For Ga5InAs6 (P3m1), the aim is a band gap of 1.78 eV within 0.05 eV. The share of Ga replaced by Al is varied, and each setting is calculated with HSE06 in VASP. The crystal structures used here had been relaxed beforehand with PBEsol. The available settings for this search are 0, 20, 60, 80 and 100 %, so the answer has to be taken from these alone.

The initial setting is 0 %, and it gives 0.90 eV. Since the value from the first run is too low and that run already used the end of the range, every remaining candidate lies on one side. The next candidate, 60 %, gives 1.21 eV. The direction was right and the step too short. A run further on, at 80 %, gives 1.41 eV. Going further in the same direction, to 100 %, gives 1.81 eV. This is within the tolerance of the target, so the search ends here.